The Young's modulus of crystals that contain palladium and a search for a set value

The task is to find which of 13 crystals that contain palladium has a Young's modulus of 178 GPa, to within 5 GPa. We work through the candidates one by one. The calculations use MACE-MPA-0 in MACE 0.3.16. For each candidate, the volume per atom is already known from earlier calculations. The table shows these values.

```
candidate           volume per atom (Å³)
PdPt3Si4 (Pmc2_1)                 15.084
Au3Pd3Ir4 (Pmmm)                  15.594
Co2PdSi6 (Immm)                   13.872
PdPtSe4 (P2_1/c)                  20.131
ZrHfPdP (P2_1/m)                  17.604
FeAuPd6 (P4/mmm)                  15.409
PdPt3SiGe3 (Pm)                   16.294
Y4AlPd4Bi (P4/m)                  22.608
NiPd5Si3 (Amm2)                   14.023
NiPd (P-3m1)                      13.380
LiPd2Sn (Heusler)                 15.990
Co2Ni2PdPt3 (P4mm)                13.439
Ni5PdGe3 (Amm2)                   12.568
```

The choice was guided by earlier results for crystals that contain palladium. In that group, those with a larger volume per atom mostly have a lower Young's modulus. For Co2Ni2PdPt3, the first candidate, we get 238 GPa. The result is above the target. The next candidate should have a larger volume per atom. We choose PdPt3SiGe3, at 16.294 Å³. It gives 129 GPa. From the last two results, a straight line suggests a volume per atom near 15.011 Å³. We take PdPt3Si4, whose volume per atom is 15.084 Å³. The result is 175 GPa. It meets the target within the tolerance. The search needed three runs to find this crystal.